Calculations with PBE+D3(BJ) in VASP 6.6.1 were performed for one candidate at a time, in order to identify among 10 crystals that contain selenium one whose formation energy is −0.666 eV/atom, within 0.030 eV/atom.

Known values of mean atomic mass for the candidates are given in the table.

```
candidate,structure,mean atomic mass (u)
ZrSnSe2S2,Pm,72.00
VAsTe2Se2,P2/m,89.83
Pt3Te2Se4,C2/m,128.48
Sb4Se3S3,C2/m,82.01
GaSe,P6_3mc,74.35
Re2Se3S,P3m1,106.90
NbSnSe2S2,Pm,72.28
Bi2Sb2Te3Se3,Pm,128.12
Zr3TiSe8,Pmm2,79.44
Ti2TaSnSe8,P2/m,85.60
```

In the search, use was made of the tendency, seen in earlier results for crystals that contain selenium, of a higher mean atomic mass to go mostly with a higher formation energy. The search was begun with Pt3Te2Se4, for which −0.368 eV/atom was obtained. A crystal with a lower mean atomic mass was needed after this high value, and Re2Se3S, at 106.90 u, was calculated, giving −0.173 eV/atom. The calculation for Re2Se3S contradicted the rule of thumb by moving away from the target. Other factors besides the mean atomic mass are therefore involved, and the search was continued. A crystal with a lower mean atomic mass was needed after this high value, and GaSe, at 74.35 u, was calculated, giving −0.557 eV/atom. This result is too high, so a candidate with a lower mean atomic mass was taken next: ZrSnSe2S2, with a mean atomic mass of 72.00 u. It gave −0.913 eV/atom. A crystal with a higher mean atomic mass was needed after this low value, and NbSnSe2S2, at 72.28 u, was calculated, giving −0.648 eV/atom. Since the result corresponds to the target of −0.666 eV/atom, this crystal was taken as the one sought.